The task is to find, among 9 crystals of three elements, a crystal whose density is 9.9 g/cm³, with a tolerance of 0.2 g/cm³. Each candidate is calculated in turn using r2SCAN in the unnamed plane-wave code.

For each candidate we already know the mean atomic mass, as listed below.

<table>
<tr><th>candidate</th><th>mean atomic mass (u)</th></tr>
<tr><td>Ga3AsP2 (P-4m2)</td><td>58</td></tr>
<tr><td>Ta2Mo2C3 (R3m)</td><td>84</td></tr>
<tr><td>In3Ni2Au (Cmmm)</td><td>110</td></tr>
<tr><td>Sr2NF (Fd-3m)</td><td>52</td></tr>
<tr><td>Cu6PtAs (Fm-3m)</td><td>81</td></tr>
<tr><td>Sr3LaSi8 (R32)</td><td>52</td></tr>
<tr><td>Cu2AgSn3 (R-3c)</td><td>99</td></tr>
<tr><td>RuBiO3 (R3c)</td><td>72</td></tr>
<tr><td>BePbS2 (I4/mcm)</td><td>70</td></tr>
</table>

Among crystals of three elements, a higher mean atomic mass has mostly gone together with a higher density in earlier results, and this is used to choose among the candidates. Starting with BePbS2, we obtain a density of 6.0 g/cm³. As the result lies below the target, the next choice is Cu2AgSn3, with a higher mean atomic mass of 99 u. It gives 8.1 g/cm³. The result is below the target. We therefore move to a higher mean atomic mass and take In3Ni2Au (110 u), which gives 9.8 g/cm³. Since this agrees with 9.9 g/cm³, the crystal sought has been found, after three runs.